The aim is to find, among 11 crystals that contain boron, one with an elastic constant C12 of 130.90 GPa to within 7.00 GPa. Each candidate is calculated in turn with PET-OMAD-S in UPET 0.3.1.

The table lists the volume per atom for each candidate, taken from earlier calculations.

| candidate | volume per atom (Å³) |
|---|---|
| Al3Ga2BN6 (P3m1) | 10.05 |
| ZrB (rock salt) | 14.39 |
| B3P2N (P3m1) | 9.69 |
| HfNb3B8 (P6/mmm) | 9.25 |
| CaGeBH (P3m1) | 12.87 |
| BP (wurtzite) | 11.56 |
| HfB2 (P6/mmm) | 9.76 |
| ReB2 (P6_3/mmc) | 8.97 |
| Sc6AlB2Sb (P4/mmm) | 19.32 |
| AlGa2BN4 (P3m1) | 9.81 |
| AlBSbP (P3m1) | 19.19 |

For crystals that contain boron, earlier results link a larger volume per atom to a lower elastic constant C12 in most cases. Candidates are picked with this in mind.

1. The first result, for HfNb3B8, is 90.61 GPa.
2. This is too low, so the next candidate has a smaller volume per atom: ReB2, with 8.97 Å³. It gives 129.83 GPa.

The result is close enough to 130.90 GPa, and this crystal completes the search.